### Lattice parameter a of CaAu2SiS4 (I222) as a function of share of Au replaced by Ag

At which share of Au replaced by Ag does the lattice parameter a of CaAu2SiS4 (I222) reach 6.7947 Å, within 0.0040 Å? r2SCAN calculations in VASP 6.6.1 are used to find out. Runs are restricted to 0, 25, 50, 75 and 100 %, with no intermediate settings possible.

Starting from 25 % gives 6.3189 Å. This is too low, and one run does not show which way to go. A second run at 0 % gives 6.2015 Å. The last step went the wrong way, so the next run is at 75 %, on the other side. It gives 6.7926 Å. The tolerance is met, and the search concludes.

All runs described above are listed below in the order they were made.

| share replaced (%) | a (Å) |
|---|---|
| 25 | 6.3189 |
| 0 | 6.2015 |
| 75 | 6.7926 |